Which of 10 crystals that contain oxygen has an effective electron mass of 0.46 mₑ, within 0.02 mₑ? We calculated the effective electron mass for one candidate at a time with r2SCAN in the unnamed plane-wave code. All structures were relaxed with r2SCAN+rVV10 before these calculations.

For each candidate, the band gap from earlier calculations is as follows:

| candidate | band gap (eV) |
|---|---|
| PbO (P6_3mc) | 1.9 |
| Ge3Sn5O8 (Imm2) | 0.4 |
| MgGe3Sn2O6 (Pmm2) | 1.0 |
| MgGe4SnO6 (Pmm2) | 0.6 |
| MgSn3O4 (P4mm) | 1.2 |
| MgGe5O6 (Pmm2) | 0.8 |
| CrH2O2 (Cmc2_1) | 1.2 |
| GeSn3O4 (P4mm) | 0.4 |
| NiO2 (CdI2 type) | 1.3 |
| MoO3 (P2_1/m) | 2.3 |

The choice is guided by earlier results for crystals that contain oxygen: in these, a larger band gap usually comes with a larger effective electron mass.

1. For Ge3Sn5O8, the first candidate, the effective electron mass is 0.26 mₑ.
2. The value is too low, so the next candidate, MgGe3Sn2O6, has a larger band gap (1.0 eV). It yields 0.53 mₑ.
3. A linear estimate from the last two points suggests a band gap near 0.8 eV. The closest remaining candidate is MgGe5O6, at 0.8 eV, giving 0.45 mₑ.

This meets the target of 0.46 mₑ, so it is the crystal in question.